### Finding the share of S replaced by Se that gives ZrTaW2S8 (Pmm2) a chosen formation energy

Let me now determine at which share of S replaced by Se the formation energy of ZrTaW2S8 (Pmm2) equals -0.79 eV/atom to within 0.02 eV/atom. I calculate it with PBE+D3(BJ), running VASP 6.6.1. For this question I work with the settings 0, 12.5, 62.5, 75 and 100 % only, because those are the ones at which a run can be done.

I begin at 62.5 %, which gives -0.85 eV/atom. The value is too low. With only one run I cannot yet tell in which direction to move, so I make a second run at 100 %, which gives -0.72 eV/atom.

A straight line through the last two runs reaches the target at about 80 %. The nearest setting available is 75 %, which gives -0.80 eV/atom. This is close enough to the target of -0.79 eV/atom, and the search ends after three runs.